# Screening crystals that contain gallium for a given formation energy

The aim of this search is a formation energy of -0.302 eV/atom within 0.030 eV/atom among 11 crystals that contain gallium. The formation energy of each candidate was calculated individually with PBEsol in VASP. From earlier calculations, I have the following values of volume per atom for the candidates.

| candidate | structure | volume per atom (Å³) |
|---|---|---|
| GaIn5Sb6 | P-4m2 | 33.69 |
| Ga3In3Sb5P | P31m | 29.87 |
| Ga2In2BiAs3 | P3m1 | 27.55 |
| GaSb2As3 | Imm2 | 23.36 |
| Zr2GaBiTe2 | P-4m2 | 23.08 |
| VGaP | P-62m | 13.54 |
| Ga2CO | R-3m | 10.23 |
| Sc2AlGa3P3N3 | Cm | 15.92 |
| Al2Ga5InAs8 | Cm | 23.39 |
| AlGaNiPd | P4mm | 12.98 |
| AlGa4InN6 | P3 | 11.80 |

To choose among the candidates, I relied on earlier results for crystals that contain gallium: in these, the formation energy is mostly higher where the volume per atom is larger. The formation energy of Zr2GaBiTe2, the first candidate, is -0.723 eV/atom. The value is below the target. Moving to a larger volume per atom, I calculated GaIn5Sb6, whose volume per atom is 33.69 Å³, and found -0.066 eV/atom. From a linear estimate based on the last two results, the target corresponds to a volume per atom near 29.88 Å³. The closest remaining candidate is Ga3In3Sb5P, with 29.87 Å³. Its result is -0.101 eV/atom. Since the result exceeds the target, the next candidate has a smaller volume per atom. I took Al2Ga5InAs8 (23.39 Å³) and obtained -0.308 eV/atom. This crystal is therefore the one I was looking for.